For AlSb (wurtzite), I need the biaxial strain in the (0001) plane that brings the mean nearest-neighbour distance to 2.665 Å, within 0.002 Å. The runs use PBE+D3(BJ) in CP2K. I can only run the calculation at -1.5, -0.75, 0, +0.75 and +1.5 %.

I begin with -0.75 % and get 2.654 Å. So far the result is too low. I know that stretching a crystal usually moves its atoms apart. That points to +0.75 %, and there I got 2.679 Å. A linear estimate gives about -0.09 %. I take 0 %, the nearest setting, and get 2.666 Å. This result is within the tolerance, so no further runs are needed.